Calculations with LDA (SIESTA 5.4.2) are used to find the biaxial strain in the (110) plane that brings the mean nearest-neighbour distance of Au2Pb (cubic Laves) to 2.9430 Å, within 0.0020 Å. Calculations are available only at the following settings: 0, +1.2, +2.4 and +3.6 %.

An initial run at 0 % gives 2.9576 Å. With the first result, obtained at the end of the range, exceeding the target, the remaining candidates all lie on one side. +2.4 % follows and yields 2.9298 Å.

From a straight line through the last two runs, the target lies at about +1.3 %. The run at +1.2 %, the closest available setting, gives 2.9438 Å. This agrees with the target within the tolerance. The search ends after three runs.